Of 11 crystals that contain gallium, one is sought whose band gap comes to 1.0 eV, within 0.1 eV. Each candidate is calculated in turn with PBEsol in VASP. From earlier calculations, the candidates have the following values of volume per atom:

```
candidate    structure  volume per atom (Å³)
CsGaSeO           Pmm2                  25.0
Al3GaCu4O8       P-3m1                  10.2
Al2GaN3           Immm                   8.7
Ga2B2PN3          P3m1                  10.1
ScGa2In3P6          Cm                  23.6
Hf2GaC        P6_3/mmc                  15.9
Al2Ga5As6N          Cm                  20.9
Y2ScAl2GaN6         C2                  11.2
GaIn5As3P3        P3m1                  25.9
Al2GaN3           C222                  10.8
Cr2GaCuSe6          R3                  19.3
```

Among crystals that contain gallium, a larger volume per atom has mostly gone with a smaller band gap in earlier results, and the search uses this as a guide.

1. Starting with Al3GaCu4O8, the result is 1.5 eV.
2. Since the value lies above the target, Al2GaN3 (C222) is chosen next for its larger volume per atom of 10.8 Å³. It yields 3.2 eV.
3. The rule of thumb fails for Al2GaN3 (C222), whose result moved away from the target. The volume per atom does not settle the matter alone. To lower the result, a crystal with a larger volume per atom is taken: ScGa2In3P6 (23.6 Å³). Its result is 0.9 eV.

The result lies within the tolerance, so this crystal is the one sought. The search took three runs.